The task is to find the biaxial strain in the (0001) plane that brings the elastic constant C12 of MgGeN2 (R3m) to 100.0 GPa. A deviation of up to 1.0 GPa is accepted. We use PBEsol in Quantum ESPRESSO. Only the settings -1.5, -0.75, 0, +0.75 and +1.5 % are available for runs.

A first run at 0 % gives 93.3 GPa.

This lies below the target. To learn which way to go, a second run follows at −0.75 %. It yields 100.5 GPa.

With 100.5 GPa at −0.75 %, the target is met. This took two runs.

An interpolation between the runs gives about −0.698 % for exactly 100.0 GPa.